# Finding the biaxial strain in the (001) plane that gives TaWO4 (Cmmm) the wanted mean nearest-neighbour distance

Goal: find the biaxial strain in the (001) plane that brings the mean nearest-neighbour distance of TaWO4 (Cmmm) to 2.011 Å, give or take 0.002 Å. Method: PBE, code: GPAW 26.7.0. Runs are possible only at -1, 0, +1 and +2 %.

Our first setting is -1 %. It gives 1.997 Å. The value so far is too low. Since stretching a crystal usually moves its atoms apart, the next setting to try is +1 %, which gives 2.027 Å. The linear estimate from the two latest results is about -0.1 %. At 0 %, the nearest available setting, the result is 2.011 Å. That meets the target of 2.011 Å within the tolerance, so no further runs are needed.